MgGeO3 (R-3): pressure needed for a given volume per atom

At which pressure does MgGeO3 (R-3) have a volume per atom of 9.92 Å³? Tolerance 0.02 Å³. Runs use PET-OMat-S in UPET 0.3.1. We can compute at 0, 1.5, 3 and 6 GPa and at no other settings.

Started at 0 GPa. Result: 10.10 Å³.

The result is too high. From physics, pressure lowers the volume per atom. So the search goes to 1.5 GPa. It gives 10.01 Å³.

A line through the last two points hits the target near 3.0 GPa. Closest option is 3 GPa. Got 9.92 Å³.

This meets the target of 9.92 Å³. Done after three runs.

Here are the runs in the order they were done.

| pressure (GPa) | volume per atom (Å³) |
|---|---|
| 0 | 10.10 |
| 1.5 | 10.01 |
| 3 | 9.92 |